The aim is to find, among 12 crystals that contain barium, a crystal whose elastic constant C13 is 77 GPa within 2 GPa. Each candidate is calculated in turn with PET-OMat-S in UPET.

The table below gives the volume per atom of each candidate. All values come from earlier calculations.

```
candidate  structure  volume per atom (Å³)
BaGa4Ag3      P4/mmm                  22.8
Ba2PI           R-3m                  41.4
BaCa2S3        P-3m1                  26.6
BaLa3As3S      P-6m2                  35.2
BaLa3P3S       P-6m2                  33.5
Ba2TaBiS6        R-3                  26.7
Ba2NbInO6     P4/mmm                  15.0
BaGa2B2       I4/mmm                  17.6
Ba2CeWS6      P4/mmm                  26.1
BaCu2Se2      I4/mmm                  21.9
BaCaMo2O8        I-4                  15.5
BaFe2SnO6     P4/mmm                  12.3
```

We rely on a trend found in earlier results for crystals that contain barium. A larger volume per atom there mostly comes with a lower elastic constant C13. This trend informs which candidate to try.

1. For BaGa4Ag3, the first candidate, the elastic constant C13 is 35 GPa.
2. The value lies below the target. The next choice is BaFe2SnO6, with a smaller volume per atom of 12.3 Å³. It gives 104 GPa.
3. Drawing a straight line through the last two results gives a volume per atom near 16.4 Å³. BaCaMo2O8, with a volume per atom of 15.5 Å³, is the nearest candidate left and yields 42 GPa.
4. A linear estimate from the last two results places the target near a volume per atom of 13.7 Å³. The closest remaining candidate is Ba2NbInO6, at 15.0 Å³, which gives 76 GPa.

The crystal therefore meets the target. No further candidates were examined.